Among 15 crystals of four elements, we search for one with a volume per atom of 35.7 Å³ within 0.6 Å³, calculating each candidate separately with r2SCAN in VASP. We start from the mean atomic mass, which is known for all candidates:

| candidate | mean atomic mass (u) |
|---|---|
| Ba3CaPd2O6 (C2) | 63 |
| GaGePbH (P3m1) | 88 |
| Ga4In3As5N2 (R3m) | 73 |
| TaVWP3 (Cm) | 85 |
| InAgSn2O6 (I-42m) | 56 |
| ZrTi2TaSi8 (Pmm2) | 49 |
| TiMoSiGe (P3m1) | 61 |
| MgCd2CuS4 (P3m1) | 55 |
| SnGeSiC (Cm) | 58 |
| HfSi2GeO8 (P222_1) | 36 |
| Cs2SnBr5Cl (I4mm) | 91 |
| CdHg4Te3Se2 (C2/m) | 146 |
| Sr3HfPb2O9 (Cmmm) | 67 |
| AlGa3Sb3P (Pmm2) | 79 |
| TiNb2CN2 (I4/mmm) | 46 |

Among crystals of four elements, earlier results show that the volume per atom is mostly larger where the mean atomic mass is higher. This rule guides the search.

1. Starting with HfSi2GeO8, the calculation gives a volume per atom of 10.3 Å³.
2. Too low, then. Next is Cs2SnBr5Cl, whose mean atomic mass of 91 u is higher, and it yields 36.0 Å³.

This is the crystal we were looking for, so the search ends.